Finding the share of Si replaced by Ge at which Si (diamond) reaches a given lattice parameter a

In this exercise we look for the share of Si replaced by Ge at which Si (diamond) has a lattice parameter a of 5.57 Å, within 0.01 Å. The calculations are done with PBEsol in the unnamed code. The setting cannot be varied freely here, because results can be obtained at 0, 25, 62.5, 87.5 and 100 % and at no other values.

We begin at 87.5 % and obtain 5.64 Å. This is too high, and a single run does not tell us which way to go, so we make a second run at 62.5 %. It gives 5.57 Å. So 62.5 % is the answer, with a value of 5.57 Å, reached after two runs.